## Screening crystals of two elements for a wanted band gap

Which of these 12 crystals of two elements has a band gap of 1.839 eV, to within 0.100 eV? We work through them one at a time with mBJ in VASP. Keep in mind that the geometries were taken from an r2SCAN+D3(BJ) relaxation done beforehand.

The candidates and their known mean atomic mass are listed in the table below.

| candidate | structure | mean atomic mass (u) |
|---|---|---|
| Se2C | rutile | 57 |
| HgSe | Pnma | 140 |
| Bi2O3 | Fd-3m | 93 |
| CO2 | Pnma | 15 |
| AuCl3 | P2_1/c | 76 |
| Te2C | rutile | 89 |
| HgS | Pnma | 116 |
| Te2C | Pnma | 89 |
| Se2C | Pnma | 57 |
| ZrSe2 | CdI2 type | 83 |
| SeC | Pnma | 45 |
| CS2 | rutile | 25 |

Earlier results tell us that for crystals of two elements, the band gap is mostly smaller when the mean atomic mass is higher. That guides the choice here.

We begin with SeC and obtain 3.232 eV. To bring the value down we choose a higher mean atomic mass: Se2C (rutile) has 57 u and gives 2.679 eV. From the two latest results, a straight line gives a mean atomic mass of roughly 75 u. Among those left, AuCl3 is nearest with 76 u, and its result is 1.860 eV. The result lies within the tolerance, so this crystal is the one we wanted.